From a set of 11 films with (11-20) faces, a crystal with an ionisation energy of 6.32 eV, within 0.07 eV, is to be found by successive HSE06 calculations with the unnamed plane-wave code.

The band gap of each candidate, as known from earlier calculations, is listed in the following table.

```
candidate           crystal structure    film  band gap (eV)
Mg2Zn3TeSe4(11-20)                R3m   6.2 Å           3.05
Hf2CN4(11-20)                   P-3m1   5.3 Å           2.54
SrTa2O6(11-20)                  P-31m  10.6 Å           5.88
ZnSe(11-20)                       R3m   4.0 Å           3.57
ZrZnN2(11-20)                    P3m1   4.9 Å           2.75
Zn2Cd3Te3S2(11-20)                R3m   6.4 Å           2.47
MgZn2P2(11-20)                  P-3m1   3.9 Å           2.17
ZnInAsTe(11-20)                   R3m   8.6 Å           1.76
GaCdSbSe(11-20)                   R3m   6.5 Å           1.52
CuScO2(11-20)                    R-3m   8.0 Å           3.49
La2MgHfO6(11-20)                  R-3  11.4 Å           5.17
```

The choice of candidates is guided by earlier results for films with (11-20) faces, in which those with a larger band gap mostly show a higher ionisation energy.

A value of 8.67 eV is obtained for SrTa2O6(11-20), the first candidate. A smaller band gap is sought next because the value is too high, and Mg2Zn3TeSe4(11-20), with a band gap of 3.05 eV, gives 6.30 eV. The target of 6.32 eV is thus met by this crystal, and no further candidates were examined.